# NaNbSe2 (P6_3/mmc) and the biaxial strain in the (0001) plane needed for a target in-plane stress

We look for the biaxial strain in the (0001) plane that brings the in-plane stress of NaNbSe2 (P6_3/mmc) to −4.216 GPa, within 0.400 GPa, using MACE-MPA-0 calculations in MACE 0.3.16. Each candidate setting must come from this list: -2.4, -1.2, +1.2 and +2.4 %.

We start at +1.2 % and obtain 2.203 GPa. The current value is too high. It is known that more stretching needs more tensile stress, so the search shifts to −2.4 % and finds −4.478 GPa. The value falls inside the tolerance around the target, which ends the search after two runs. To reach precisely −4.216 GPa, interpolation between the runs suggests a setting of about −2.26 %.